Task: tune the strain along [001] under uniaxial stress until PbTiO3 (P4mm) has a shear modulus of 44.02 GPa, within 0.90 GPa. All runs are PBEsol in Quantum ESPRESSO. The available settings are limited to -4.5, -3, -1.5 and 0 %, and the answer must be sought among these.

We started at -1.5 % and got 46.36 GPa. Above target. A second run at -4.5 % should show the direction. It gives 55.86 GPa. The last step went the wrong way, so next is 0 %, on the other side. It gives 41.92 GPa. Neither -1.5 % nor 0 % gets within the tolerance of the target, although 44.02 GPa lies between their results and the two settings are neighbours. The nearer one is 0 %, with 41.92 GPa. A straight line through both results crosses 44.02 GPa at about -0.7 %.